# Lattice parameter c of ZrSeS (P6_3mc) as a function of share of Zr replaced by Ti

The search determines the share of Zr replaced by Ti at which the lattice parameter c of ZrSeS (P6_3mc) reaches 12.098 Å to within 0.010 Å, using r2SCAN+D3(BJ) calculations in the unnamed plane-wave code. The runs are restricted to 0, 25, 50, 75 and 100 %.

At 100 % the result is 11.968 Å. With the first run at the end of the range already too low, the remaining candidates lie on one side. Of these, 75 % comes next and gives 11.982 Å.

Going further in the same direction, the run at 25 % gives 12.100 Å. The target of 12.098 Å is thus met within the tolerance.